At which biaxial strain in the (001) plane does the minimum direct gap of SiSn3O8 (Immm) reach 0.621 eV, within 0.020 eV? Calculations with PBE in SIESTA 5.4.2 answer this. The choice is limited to 0, +0.75, +1.5 and +2.25 %, since runs are possible only there.

Starting at +2.25 %, the value is 0.342 eV. Too low at the end of the range: the first run leaves only one side to search. Running +1.5 % next gives 0.474 eV. By a straight line through the last two points the target lies at about +0.66 %. The run at +0.75 %, nearest to it, gives 0.607 eV. The search therefore ends, since the result is within the tolerance.